Target mean nearest-neighbour distance for CaAl2 (cubic Laves): search over the biaxial strain in the (001) plane

At which biaxial strain in the (001) plane does the mean nearest-neighbour distance of CaAl2 (cubic Laves) reach 2.937 Å, within 0.001 Å? We answer this with LDA calculations in SIESTA. Runs are possible only at 0, +1, +2 and +3 %.

The first run, at +2 %, gives 2.939 Å. The last result is too high, and stretching a crystal usually moves its atoms apart. The next setting is 0 %. It yields 2.933 Å. A straight line through the last two runs reaches the target at about +1.3 %. The nearest available setting is +1 %. It gives 2.936 Å. The result meets the target of 2.937 Å within the tolerance. The search ends after three runs.